We want to know at which biaxial strain in the (111) plane the band gap of SnO2 (Pa-3) comes to 1.887 eV, give or take 0.030 eV. The calculations were done with GLLB-SC in GPAW. Before these calculations, the structures had been relaxed with PBE. I should say that runs are possible at -2, -1, 0, +1 and +2 % and at nothing in between.

The first run, at 0 %, gave 2.278 eV. That is too high, and from one run alone it isn't clear which way to go, so the second run was at -1 %. It gave 2.408 eV.

A linear estimate from the last two runs gives about +3.0 %. The next run was therefore at +2 %, the nearest available setting, with a result of 1.902 eV. This result is close enough to 1.887 eV, so no further runs are needed. The search took three runs in total.

The table below lists every run from the steps above, in the order they were done.

| strain (%) | band gap (eV) |
|---|---|
| 0 | 2.278 |
| -1 | 2.408 |
| 2 | 1.902 |